# Target density of Na (hcp) and the corresponding share of Na replaced by Mg

The question is at which share of Na replaced by Mg the density of Na (hcp) comes to 1.68 g/cm³, within 0.04 g/cm³. It was answered by calculations with PBEsol using ABINIT. Runs are restricted to the settings 0, 16.7, 66.7, 83.3 and 100 %.

The search was begun at 66.7 %, where 1.55 g/cm³ was obtained. As the value was too low and the direction of change was not yet known, a second run was made at 100 %. It gave 1.79 g/cm³. A linear estimate from the last two runs places the target near 85 %. The run was made at 83.3 %, the closest setting available, and gave 1.67 g/cm³. This lies within the tolerance, and the search was ended after three runs.